### Finding the strain along [1-100] under uniaxial stress at which CuRhO2 (R-3m) reaches a target volume per atom

We search for the strain along [1-100] under uniaxial stress at which the volume per atom of CuRhO2 (R-3m) equals 11.710 Å³ within 0.008 Å³, using PBEsol in GPAW. Runs can only be done at -1.6, -0.8, 0, +0.8 and +1.6 %. Nothing in between is available.

Starting at -0.8 %, the calculation returns 11.675 Å³. We know that stretching a crystal usually gives it more volume. With the value so far too low, the next setting to try is 0 %. It gives 11.715 Å³. This lies within the tolerance, and the search ends. Linear interpolation between the runs places an exact 11.710 Å³ near -0.100 %.